## Controlling the volume per atom of WMoN2 (P3m1) through the biaxial strain in the (0001) plane

A search was made for the biaxial strain in the (0001) plane at which the volume per atom of WMoN2 (P3m1) equals 10.186 Å³ to within 0.020 Å³, using PET-OMat-S as implemented in UPET 0.3.1. Calculations are available only at -0.75, 0, +0.75 and +1.5 %, so the search is confined to these settings.

Starting at -0.75 %, the calculation gives 10.084 Å³.
It is known that stretching a crystal usually gives it more volume. As the result so far was too low, the search continued with 0 %, yielding 10.179 Å³.
That result falls within the tolerance, which brought the search to an end.